Goal: find the pressure at which the lattice parameter a of ZnCdTe2 (P-4m2) equals 4.36 Å to within 0.01 Å. Method: r2SCAN calculations in GPAW. Runs can be done at 0, 1.5, 3 and 4.5 GPa, and at no other setting.

We start at 0 GPa. The result is 4.45 Å. The next run uses 1.5 GPa and gives 4.40 Å. This choice follows from two facts: the value so far is too high, and pressure usually shortens the lattice parameters. The linear estimate from the last two runs is about 2.7 GPa. At 3 GPa, the nearest available setting, the result is 4.36 Å. The result meets the target of 4.36 Å within the tolerance. The search stops here.

The runs described in this section appear in the table below, in the order in which they were carried out.

```
pressure (GPa)  a (Å)
0                4.45
1.5              4.40
3                4.36
```